This search covered 10 crystals of space group C2/m and sought a formation energy of −0.4774 eV/atom, within 0.0600 eV/atom. Each candidate was calculated individually with PBE using CP2K. Earlier calculations had provided the mean nearest-neighbour distance for every candidate, as summarised in the following table.

```json
[
  {"candidate": "Nb3Mo4", "mean nearest-neighbour distance (Å)": 2.76},
  {"candidate": "Zr2Ti3N5", "mean nearest-neighbour distance (Å)": 2.14},
  {"candidate": "Zr2Si3Sb", "mean nearest-neighbour distance (Å)": 2.63},
  {"candidate": "Ta3S4", "mean nearest-neighbour distance (Å)": 2.48},
  {"candidate": "TiMo5N6", "mean nearest-neighbour distance (Å)": 2.16},
  {"candidate": "LuScN2", "mean nearest-neighbour distance (Å)": 2.28},
  {"candidate": "IrTe2", "mean nearest-neighbour distance (Å)": 2.68},
  {"candidate": "Cd5SeS4", "mean nearest-neighbour distance (Å)": 2.73},
  {"candidate": "Ge5Se3S2", "mean nearest-neighbour distance (Å)": 2.76},
  {"candidate": "CrMo3N2", "mean nearest-neighbour distance (Å)": 2.04}
]
```

Candidates were chosen according to earlier findings for crystals of space group C2/m, in which a larger mean nearest-neighbour distance mostly accompanied a higher formation energy.

1. The calculation for IrTe2, the first candidate, yielded −0.1756 eV/atom.
2. To lower the result, we selected Ta3S4, whose mean nearest-neighbour distance of 2.48 Å was smaller, and obtained −0.9893 eV/atom.
3. A linear estimate based on the last two results gave a mean nearest-neighbour distance of about 2.61 Å. The candidate Zr2Si3Sb, with 2.63 Å, was closest and resulted in −0.5271 eV/atom.

The result met the target of −0.4774 eV/atom within the tolerance, and this crystal was taken as the one sought.